# The biaxial strain in the (001) plane needed for a target mean nearest-neighbour distance in HfSi4GeN8 (Pm)

The question for this entry: at which biaxial strain in the (001) plane does the mean nearest-neighbour distance of HfSi4GeN8 (Pm) reach 1.758 Å, within 0.001 Å? We answer it with SevenNet-l3i5 calculations in SevenNet. Only -2.4, -1.2, 0, +1.2 and +2.4 % are available as settings for a run.

The first run, at +2.4 %, gives 1.779 Å.

The current result is too high. It helps to recall that stretching a crystal usually moves its atoms apart. Following that, we moved to +1.2 %, with a result of 1.775 Å.

Right direction, too small a step. So we continue to 0 % and get 1.770 Å.

A straight line through the last two runs reaches the target at about -2.9 %. The nearest setting we can use is -2.4 %, and it gives 1.758 Å.

That meets the target of 1.758 Å within the tolerance, so no further runs are needed.